### The mean nearest-neighbour distance of Zn2CdHgS4 (Cm) as a function of pressure

To pin down the pressure at which Zn2CdHgS4 (Cm) had a mean nearest-neighbour distance of 2.3770 Å, within 0.0030 Å, a series of PBE runs was made in VASP 6.6.1. Only a fixed set of settings was available for the simulations: 0, 1.5, 3 and 6 GPa.

The first run, at 0 GPa, gave 2.4136 Å. With the current value too high, the search drew on a basic fact: pressure usually brings the atoms closer together. Following it, the next run was made at 1.5 GPa and gave 2.3944 Å. Fitting a straight line to the last two runs gave an estimate of about 2.9 GPa. The closest available setting was 3 GPa, and it yielded 2.3770 Å. The value was within the tolerance of the target, which ended the search after three runs.